Task: find the biaxial strain in the (001) plane at which the in-plane stress of Sr2Ti3PbO9 (P4/mmm) reaches 3.49 GPa, within 0.40 GPa. Each trial is an r2SCAN calculation in VASP 6.6.1. Runs can only be set up at the following settings: -1, -0.5, +0.5 and +1 %.

The search begins at -0.5 %, which gives -1.93 GPa. So far the result is too low, and it is known that more stretching needs more tensile stress. The search therefore continues with +1 % and obtains 3.59 GPa. The target of 3.49 GPa is now met within the tolerance, and the search is complete. Between the runs, an interpolation puts the exact value of 3.49 GPa at about +0.973 %.